Which of 8 crystals that contain copper has a density of 11.10 g/cm³ within 0.30 g/cm³? Candidates are calculated one at a time with LDA in VASP 6.6.1. Known mean atomic mass for all candidates:

```
candidate  structure  mean atomic mass (u)
YCu4Pt         F-43m                    90
Al6CuAg       P4/mmm                    42
AlCu6Pt         R-3m                    75
Al2Cu3Ag3         Pm                    71
Ta2CuIr       I4/mmm                   154
GaInCu2O4       P2/m                    47
TaNi3CuW         R3m                   101
Cu2AuSn        P-6m2                   111
```

The choice of candidate follows a trend seen in earlier results for crystals that contain copper. There, a higher mean atomic mass mostly comes with a higher density.

1. The first candidate is AlCu6Pt, with a density of 10.56 g/cm³.
2. The result is below the target, so the next candidate has a higher mean atomic mass: YCu4Pt, at 90 u. It gives 10.95 g/cm³.

This crystal satisfies the requirement, so no further candidates are checked. Total: two runs.